### Picking one crystal from crystals that contain ruthenium by its density of states near the Fermi level

Goal: find which of 9 crystals that contain ruthenium has a density of states near the Fermi level of 0.40 states/eV per atom, within 0.03 states/eV per atom. The density of states near the Fermi level is calculated for one candidate at a time with RPBE in SIESTA. For guidance, the known mean atomic mass of all candidates:

| candidate | structure | mean atomic mass (u) |
|---|---|---|
| TaCoIrRu | Pmmm | 133.3 |
| Nb2Ru3 | R-3m | 97.8 |
| AlCuIrRu | P4mm | 96.0 |
| Ru3W2 | R-3m | 134.2 |
| TiCuRuW | P4mm | 99.1 |
| ZrRuPb2O6 | P4mm | 70.3 |
| NiPtRu2 | P4/mmm | 114.0 |
| RuW | P4/mmm | 142.5 |
| CuPtIrRu | P4mm | 138.0 |

Among crystals that contain ruthenium, a higher mean atomic mass has mostly gone with a higher density of states near the Fermi level in earlier results, so that guides which candidate to try.

First candidate: Ru3W2, with a density of states near the Fermi level of 1.22 states/eV per atom. Since the value is too high, ZrRuPb2O6 is tried next for its lower mean atomic mass of 70.3 u. It gives 0.28 states/eV per atom. That is below the target, so the next candidate should have a higher mean atomic mass: AlCuIrRu, whose mean atomic mass is 96.0 u. It gives 0.93 states/eV per atom. Nothing found after three runs. Going by the results and the search rule, the mean atomic mass sought lies between 70.3 u and 96.0 u. No remaining candidate sits in that interval. The nearest result was that of ZrRuPb2O6, 0.28 states/eV per atom.